Question: which thickness of a hydrogen-capped film with (010) faces brings the band gap of Ge2SnC3 (Imm2) to 1.438 eV, within 0.020 eV? We use PBEsol calculations in GPAW to find out. You can run the calculation at 5, 10, 15 and 20 Å, but at no other setting.

At 10 Å, the first run gives 1.831 eV. Too high. With only one run, the direction is unknown. So we try 20 Å next and get 1.437 eV. This is close enough to 1.438 eV. We stop after two runs.